**Searching among crystals of space group P3m1 that contain oxygen for a given longitudinal speed of sound**

Among 12 crystals of space group P3m1 that contain oxygen, the search is for a crystal with a longitudinal speed of sound of 4.669 km/s, within 0.070 km/s, and the candidates are taken one by one and calculated with MACE-MPA-0 using MACE 0.3.16. For all candidates the mean atomic mass is known in advance, as the following table shows.

```
candidate   mean atomic mass (u)
MgHgO2                        64
MgZn2CdO4                     41
CdCo7O8                       41
LaCeO3                        65
Hf2SnPb3O9                    83
Hf2Ge3SnO9                    56
CaZn2CdO4                     43
Zn2HgO3                       63
Rb2KTa3O9                     60
CaTiSeO2                      40
MgCuO2                        30
ScAgSO                        50
```

Among crystals of space group P3m1 that contain oxygen, a higher mean atomic mass has mostly gone together with a lower longitudinal speed of sound in earlier results, which provides a guide for the search. The search opens with MgZn2CdO4, for which the longitudinal speed of sound comes to 5.468 km/s. Since this is too high, a crystal with a higher mean atomic mass is taken next: Hf2Ge3SnO9, with a mean atomic mass of 56 u, which gives 5.073 km/s. A straight line through the last two results puts the target at a mean atomic mass of about 71 u. Among the remaining candidates, LaCeO3 comes nearest, with 65 u, and it gives 4.534 km/s. The last two results, joined by a straight line, point to a mean atomic mass of about 63 u. The search therefore continues with Zn2HgO3, whose mean atomic mass of 63 u is the closest among those left, and obtains 4.329 km/s. With Zn2HgO3, the result moves away from the target rather than towards it, indicating that the mean atomic mass is not the whole story. The search continues with the remaining candidates. Because the value is below the target, Rb2KTa3O9 is tried next, since its mean atomic mass of 60 u is lower. It returns 4.650 km/s. The search therefore ends with this crystal, which matches the target of 4.669 km/s after five runs.